**Which of the films with (110) faces has the wanted electron affinity**

This search covers 12 films with (110) faces. The target is an electron affinity of 3.68 eV, within 0.10 eV, and each candidate gets its own TPSS run in VASP 6.6.1. Geometries were taken from an earlier relaxation with PBEsol. We already have the band gap of every candidate from earlier calculations. The table shows them.

| candidate | crystal structure | film | band gap (eV) |
|---|---|---|---|
| ScAlGaN3(110) | I4mm | 8.6 Å | 1.68 |
| LiCl(110) | rock salt | 14.3 Å | 5.48 |
| ZrHfO4(110) | I4_1/a | 3.6 Å | 3.83 |
| CsCl(110) | CsCl type | 8.6 Å | 4.61 |
| AlSb(110) | zinc blende | 4.4 Å | 1.47 |
| Mg3ZnO4(110) | – | 12 Å, Zn at the surface | 1.47 |
| CdSe(110) | zinc blende | 12.9 Å | 1.37 |
| In2TeS(110) | Pmn2_1 | 7.8 Å | 0.87 |
| In3As2P(110) | C222_1 | 11.4 Å | 1.08 |
| In2Se3(110) | Imm2 | 11.6 Å | 1.37 |
| MgO(110) | – | 12 Å, Mg at the surface | 2.34 |
| Mg3Zn2O5(110) | – | 7 Å, Zn at the surface | 1.13 |

We use a trend from earlier results for films with (110) faces: where the band gap is larger, the electron affinity is mostly smaller.

First candidate: ScAlGaN3(110), with 2.37 eV. That falls short. A smaller band gap should help, so we take In2TeS(110) with 0.87 eV. It yields 4.56 eV. From the last two results, a straight line gives about 1.20 eV for the band gap. We take Mg3Zn2O5(110) (1.13 eV) and get 4.49 eV. The value is above the target. We move to a larger band gap and try AlSb(110) (1.47 eV), which gives 3.69 eV. That matches 3.68 eV. The search ends after four runs.